### Finding the strain along [010] under uniaxial stress that gives ScInN2 (Cm) its target mean nearest-neighbour distance

We want the strain along [010] under uniaxial stress at which the mean nearest-neighbour distance of ScInN2 (Cm) comes to 2.2720 Å, give or take 0.0003 Å. Calculations with PBE in VASP should tell us. The choice is restricted to the settings we can actually run, which are -2.25, -1.5, -0.75 and 0 %.

We start at -1.5 % and get 2.2684 Å. So far the result is too low. We know that stretching a crystal usually moves its atoms apart, so that points to -0.75 % as the next setting. It gives 2.2720 Å. Close enough to the target of 2.2720 Å, so we are done after two runs.